### Search for a given density among crystals that contain oxygen

Which of 9 crystals that contain oxygen has a density of 6.3 g/cm³, within 0.1 g/cm³? Candidates are calculated one after another with LAK in VASP 6.6.1.

The table lists the candidates with their known mean atomic masses.

\begin{tabular}{lrr}
\hline
candidate & structure & mean atomic mass (u) \\
\hline
SrTiO3 & cubic perovskite & 37 \\
GeSnO4 & P-42\_1m & 43 \\
BaSrZrPbO6 & F-43m & 62 \\
Ba2WMoO6 & Fm-3m & 65 \\
Sc2AlBiO6 & R3 & 42 \\
SrSnO3 & R-3c & 51 \\
ZrTiSi2O8 & P3 & 27 \\
CaTi2PbO6 & P4/mmm & 44 \\
SrZrO3 & Amm2 & 45 \\
\hline
\end{tabular}

In earlier results for crystals that contain oxygen, crystals whose mean atomic mass is higher mostly had a higher density. The search follows this rule within the family.

A first calculation, for ZrTiSi2O8, yields 2.3 g/cm³. The value is below the target. A candidate with a higher mean atomic mass, BaSrZrPbO6 at 62 u, gives 6.7 g/cm³. With the result too high, SrZrO3 is chosen for its lower mean atomic mass of 45 u. It returns 5.1 g/cm³. Since the result falls short of the target, SrSnO3 follows, its mean atomic mass being higher at 51 u. The result is 6.3 g/cm³. Here the crystal that was looked for is found, and no further candidates are needed.